The strain along [100] under uniaxial stress needed for a given mean nearest-neighbour distance of MgCd3Se4 (Amm2)

Here I looked for the strain along [100] under uniaxial stress that gives MgCd3Se4 (Amm2) a mean nearest-neighbour distance of 2.664 Å, allowing a deviation of 0.001 Å. All runs used revPBE in VASP. One thing to be aware of is that the setting cannot be varied freely. Runs are possible at -3, -1.5, 0, +1.5 and +3 % and at no other values.

I started at 0 %, which gives 2.668 Å.

The current result is too high, and stretching a crystal usually moves its atoms apart. Putting those two together, the next setting to try was -1.5 %. It gave 2.664 Å. This is close enough to the target of 2.664 Å, and the search ends after two runs.